Finding the share of Mo replaced by W that gives MoTeSe (R3m) a wanted volume per atom

At which share of Mo replaced by W does the volume per atom of MoTeSe (R3m) reach 22.78 Å³, within 0.01 Å³? We answer this with r2SCAN+D3(BJ) calculations in the unnamed code. Only the settings 0, 33.3, 66.7 and 100 % are available for runs.

At 33.3 %, the first result is 22.82 Å³. This is above the target, but one point does not give a direction. A second run at 66.7 % gives 22.85 Å³.

That step went the wrong way, so we try 0 %, on the other side. It gives 22.78 Å³. That is close enough to the target of 22.78 Å³, and we are done after three runs.